## Biaxial strain in the (0001) plane required for a target volume per atom of WS2 (P6_3/mmc)

Calculations with PET-MAD-S 1.6+D3(BJ) in UPET determine the biaxial strain in the (0001) plane at which the volume per atom of WS2 (P6_3/mmc) comes to 17.247 Å³, within 0.070 Å³. Calculations are available only at -2.4, -1.2, 0, +1.2 and +2.4 %.

The first run, at 0 %, gives 17.959 Å³. The value so far is too high. Since stretching a crystal usually gives it more volume, the next setting is −2.4 %, which gives 17.262 Å³. This meets the target within the tolerance, and no further runs are needed.